We search for the biaxial strain in the (001) plane that brings the density of NiAs2 (Pnnm) to 7.166 g/cm³ within 0.010 g/cm³, using PBEsol in VASP. Runs are available at -1.6, -0.8, 0, +0.8 and +1.6 % and at no other setting.

Our first run uses 0 % and returns 7.219 g/cm³. With the value too high, the study turns to the side that the physics favours, because stretching a crystal usually lowers its density. It runs +0.8 % and obtains 7.166 g/cm³. That meets the target of 7.166 g/cm³ within the tolerance, and the search stops after two runs.